Screening crystals that contain aluminium for a prescribed minimum direct gap

Calculations with PBEsol in VASP 6.6.1 are used to search 12 crystals that contain aluminium for one with a minimum direct gap of 0.373 eV, within 0.070 eV. Only one candidate is calculated at a time. For each candidate, the volume per atom has been calculated previously. These values are collected in the table.

| candidate | structure | volume per atom (Å³) |
|---|---|---|
| Sc2Al2InN5 | Immm | 10.5 |
| Al3CuAs2Se2 | P-4m2 | 22.1 |
| ScAlN2 | P-6m2 | 11.6 |
| AlAgW2O8 | P2/c | 11.4 |
| YAl2InO6 | R32 | 10.0 |
| ScAlGaN3 | I4mm | 9.8 |
| LaScAl2O6 | P4/mmm | 10.1 |
| AlBAsN | P3m1 | 12.4 |
| AlH3 | R-3c | 8.0 |
| MgAl2O4 | spinel | 9.5 |
| Y3Al3In2N8 | Cm | 11.7 |
| Mg2NbAlO6 | Fm-3m | 10.8 |

Earlier results for crystals that contain aluminium show a tendency for a larger volume per atom to go with a smaller minimum direct gap, and this tendency guides the search.

1. The search is begun with AlH3, for which 2.537 eV is obtained.
2. This is too high, so a crystal with a larger volume per atom is taken next: Y3Al3In2N8, whose volume per atom is 11.7 Å³. It gives 1.297 eV.
3. A value above the target calls for a crystal with a larger volume per atom. The choice falls on AlBAsN (12.4 Å³), which yields 0.358 eV.

This crystal meets the target within the tolerance, and no further candidates are examined after three runs.